We searched for the biaxial strain in the (001) plane that brought the mean nearest-neighbour distance of MgCd5Te3S3 (Pm) to 2.6396 Å, within 0.0010 Å, using PET-OMat-S calculations in UPET. Runs were limited to 0, +1.2, +2.4 and +3.6 %, and the answer was sought among these settings only.

Starting at 0 %, the calculation returned 2.6273 Å. So far the value had been too low. It is established that stretching a crystal usually moves its atoms apart, so +2.4 % was chosen for the next run, and it gave 2.6480 Å. Drawing a straight line through the last two results gave about +1.4 % for the target. The run at +1.2 %, the nearest possible setting, gave 2.6392 Å. This met the requirement, and no further runs were made.